Calculations with PBEsol, performed in the unnamed plane-wave code, are used to determine the isotropic strain at which the volume per atom of Mg (diamond) equals 37.6 Å³ to within 0.5 Å³. Calculations are available only at the following settings: -2.15, 0, +1.24 and +3.23 %.

The initial setting is 0 %. This gives 39.0 Å³.

The result up to this point is too high. Given that a stretched lattice has more volume per atom, the setting -2.15 % is examined next. It gives 36.5 Å³.

Although 37.6 Å³ lies between the results for -2.15 % and 0 %, which are adjacent among the available settings, neither result falls within the tolerance. Of the two, -2.15 % comes closest, with 36.5 Å³. Interpolating linearly gives an estimate of about -1.2 %.